Consider TiSiC2 (P3m1). Calculations with PET-OMAD-S+D3(BJ) in UPET are used to find the biaxial strain in the (0001) plane at which its volume per atom equals 11.91 Å³, to within 0.03 Å³. We are restricted to the settings 0, +1.2, +2.4 and +3.6 %, and no other runs can be performed.

The first run, at 0 %, gives 11.37 Å³. At this stage the value is too low. It is known that stretching a crystal usually gives it more volume, and so the setting +2.4 % should bring the value closer to the target. The run gives 11.73 Å³. The straight line through the two latest runs meets the target at about +3.6 %. Taking the nearest available setting, +3.6 %, we find 11.90 Å³. Since this is close enough to the target of 11.91 Å³, no further runs are needed.